Which of 14 crystals that contain niobium has a mean nearest-neighbour distance of 2.239 Å, within 0.030 Å? We calculate the mean nearest-neighbour distance for one candidate at a time, with PBEsol in VASP. The table gives the known mean atomic mass of each candidate.

| candidate | structure | mean atomic mass (u) |
|---|---|---|
| Ta3NbSe10 | Pm | 101.82 |
| ScTaNb2Mn2 | Imm2 | 86.93 |
| TaNb7C8 | P2/m | 57.96 |
| TaNbO4F2 | Pmma | 46.98 |
| Ta2Nb3P5 | P-6m2 | 79.55 |
| Zr2HfNbSe8 | Pmm2 | 90.47 |
| TaNb2W5C6 | Pm | 97.00 |
| SrCaHfNbO6 | F-43m | 49.51 |
| TaNb3Bi2As2 | Cm | 128.43 |
| Hf2TaNbN4 | Pmm2 | 85.86 |
| TaNb2AsP2 | Cm | 83.94 |
| Sr3Nb2SnO9 | P-3m1 | 47.42 |
| TaNbP2O8 | Pm | 38.65 |
| NbP | rock salt | 61.94 |

The mean atomic mass helps us here. In earlier results for crystals that contain niobium, crystals with a higher mean atomic mass mostly also had a larger mean nearest-neighbour distance.

The search begins with TaNbO4F2, which gives 1.953 Å. Too low. We need a higher mean atomic mass, so we take Ta2Nb3P5 (79.55 u). It gives 2.521 Å. The straight line through the last two results reaches the target at a mean atomic mass of about 63.38 u, and NbP (61.94 u) is closest among those left. It gives 2.510 Å. This lies above the target. So we move to a lower mean atomic mass. Sr3Nb2SnO9 has 47.42 u and gives 2.175 Å. A linear estimate through the two most recent results gives a mean atomic mass of about 50.19 u. Of the candidates still available, SrCaHfNbO6 lies nearest at 49.51 u, and its result is 2.172 Å. The rule of thumb did not work for SrCaHfNbO6. Its result lies further from the target. The mean atomic mass is only part of the story. We go on. With the result too low, I selected TaNb7C8, which has a higher mean atomic mass of 57.96 u. It yielded 2.220 Å. The result is close enough to 2.239 Å, and the search stops here.